### Screening crystals that contain indium for a target transverse speed of sound

We search 12 crystals that contain indium for a transverse speed of sound of 2.337 km/s, within 0.060 km/s. One candidate is calculated at a time, with PBEsol in the unnamed plane-wave code.

For all candidates, the mean atomic mass is known in advance:

```
candidate           mean atomic mass (u)
TiIn3C3 (P6_3/mmc)                  61.2
GaIn6As7 (R3)                       91.6
InBi (zinc blende)                 161.9
YIn3C3 (P6_3/mmc)                   67.1
In2Ag2S3O (Pm)                      69.7
InPd5 (P-62m)                      107.8
AlInPt6 (P4/mmm)                   164.0
In2SbAs (Pmm2)                     106.6
In2SbAs (P-4m2)                    106.6
In3AsN2 (I-4m2)                     74.6
InPO4 (I4_1/amd)                    35.0
AlInSbAs (P3m1)                     84.6
```

The choice follows a trend seen in earlier results for crystals that contain indium. When the mean atomic mass is higher, the transverse speed of sound is mostly lower.

We start with In2SbAs (Pmm2). It gives 2.010 km/s. Too low. We pick a candidate with a lower mean atomic mass, AlInSbAs (84.6 u). The result is 2.316 km/s. This crystal is the match. The search took two runs.